Among 12 crystals that contain gallium, a crystal with a volume per atom of 9.7 Å³, within 0.7 Å³, is sought. Calculations with rev-vdW-DF2 in VASP are carried out for one candidate after another.

Below, the mean atomic mass, already known for every candidate, is listed.

| candidate | mean atomic mass (u) |
|---|---|
| NaGaSeS (R3m) | 50.94 |
| GaInGe2Se5 (P3m1) | 80.52 |
| GaInGe2Te5 (R3m) | 107.53 |
| GaSnBiTe4 (R3m) | 129.69 |
| GaB5SbN5 (P3m1) | 26.30 |
| GaGe2SbSe5 (P3m1) | 81.29 |
| Ga2GeTe4 (R3m) | 103.21 |
| GaInBN3 (P3m1) | 39.56 |
| GaInO2 (P6_3/mmc) | 54.14 |
| GaB3P2N2 (Pmm2) | 24.01 |
| GaGe2BiS5 (P3m1) | 64.92 |
| MgGaAgPt (F-43m) | 99.24 |

Among crystals that contain gallium, a higher mean atomic mass has mostly been found together with a larger volume per atom in earlier results, and the selection was guided accordingly.

The calculation for the first candidate, Ga2GeTe4, yields 27.1 Å³. With the result too high, GaB5SbN5 is taken next, as its mean atomic mass of 26.30 u is lower. It gives 10.1 Å³. The target 9.7 Å³ is thereby met, so this crystal was taken as the one looked for.